# Selecting among point defects in crystals that contain tantalum by maximum gap near the Fermi level

Calculations with HSE06 in the unnamed code are used to search 11 point defects in crystals that contain tantalum for one with a maximum gap near the Fermi level of 1.539 eV, within 0.100 eV. Only one candidate is calculated at a time. For each candidate, the distance to the site's neighbours has been calculated previously. These values are collected in the table.

| candidate | crystal structure | defect | mean distance to neighbours (Å) |
|---|---|---|---|
| Ba5Ta4O15 | P-3m1 | Br-doped, cell of 24 atoms | 2.57 |
| Sr2TaAlO6 | Fm-3m | Se-doped, cell of 40 atoms | 2.41 |
| Ba2LaTaO6 | R-3 | N-doped, cell of 30 atoms | 2.08 |
| Ta2VO6 | P4_2/mnm | F-doped, cell of 36 atoms | 2.19 |
| Ta2O5 | C2/c | 12.5% Ir | 1.95 |
| GdTaO4 | C2/c | P-doped, cell of 24 atoms | 2.44 |
| CaTa4O11 | P6_322 | S-doped, cell of 32 atoms | 2.45 |
| Y3TaO7 | Cmcm | La-doped, cell of 44 atoms | 2.54 |
| Ba3SrTa2O9 | P6_3/m | S-doped, cell of 30 atoms | 2.66 |
| Ta3N5 | Cmcm | Ru-doped, cell of 48 atoms | 2.05 |
| MgTa2O6 | P4_2/mnm | S-doped, cell of 36 atoms | 2.32 |

For point defects in crystals that contain tantalum, earlier results indicate that the maximum gap near the Fermi level is mostly larger where the distance to the site's neighbours is larger. This trend is used in choosing the next candidate.

1. The first candidate chosen is La-doped Y3TaO7. Its maximum gap near the Fermi level is calculated as 5.241 eV.
2. This is too high, so a crystal with a smaller distance to the site's neighbours is taken next: Ta2O5 with 12.5% Ir, whose distance to the site's neighbours is 1.95 Å. It gives 1.548 eV.

This result is within the tolerance of the target, so the search among the crystals is complete.